The target is a band gap of 2.17 eV for BaSrTiSnO6 (Pmmm), with a tolerance of 0.02 eV, and the setting to be varied is the pressure. The calculations are done with PBE in CP2K 2026.2. Only the settings 0, 2.5, 5 and 7.5 GPa are available for the runs.

At 0 GPa, the first run gives a value of 2.02 eV.

The search began at one of the two extreme settings, and the value obtained there was too low. This leaves only the settings on a single side as options, and 2.5 GPa was run next. It gave 2.18 eV.

This is close enough to the target to end the search, which took two runs in total.